The task was to set the pressure so that CoSi2 (fluorite) had a density of 5.21 g/cm³, within 0.02 g/cm³. Calculations with r2SCAN in the unnamed plane-wave code answered it. The available settings were 0, 5, 10, 15 and 20 GPa. No others could be used.

A first run at 0 GPa came out at 5.09 g/cm³. We had a value that was too low. The physics was clear: pressure raises the density. So 5 GPa came next. Its result was 5.22 g/cm³.

That fell within the tolerance. No further run was needed. The runs, interpolated, put exactly 5.21 g/cm³ at about 4.62 GPa.